Calculations with LDA in SIESTA are used to identify, among 10 films with (11-20) faces, a crystal with an ionisation energy of 4.733 eV, within 0.080 eV. Candidates are taken one at a time. These calculations used structures relaxed in advance with PBEsol. The table below lists the band gap of each candidate as obtained in earlier calculations.

| candidate | crystal structure | film | band gap (eV) |
|---|---|---|---|
| Al4GaSb2As3(11-20) | R3m | 8.3 Å | 0.85 |
| InAgSeS(11-20) | R3m | 7.7 Å | 1.08 |
| Al2TeC(11-20) | R3m | 7.2 Å | 0.76 |
| CaAlAs(11-20) | P3m1 | 9.9 Å | 0.34 |
| Al4GaSb5(11-20) | R3m | 4.4 Å | 1.36 |
| Al3In2SbAs4(11-20) | R3m | 6.3 Å | 0.34 |
| ZrZnO3(11-20) | R3c | 5.3 Å | 3.04 |
| Pb5SeS4(11-20) | R-3m | 4.2 Å | 1.62 |
| MgGeO3(11-20) | R-3 | 5.0 Å | 2.57 |
| In5As3P2(11-20) | R3m | 8.5 Å | 1.06 |

Previous results for films with (11-20) faces show band gap and ionisation energy rising together in most cases, those with a larger band gap having a higher ionisation energy. This was used to direct the search. Starting with InAgSeS(11-20), the calculated value is 5.637 eV. This result is too high, so a crystal with a smaller band gap is taken next: CaAlAs(11-20), with 0.34 eV. It gives 3.637 eV. A straight line through the last two results puts the target at a band gap of about 0.75 eV. Of the remaining candidates, Al2TeC(11-20) comes nearest, with 0.76 eV, and gives 4.703 eV. As the result lies within the tolerance, the search ended with this crystal.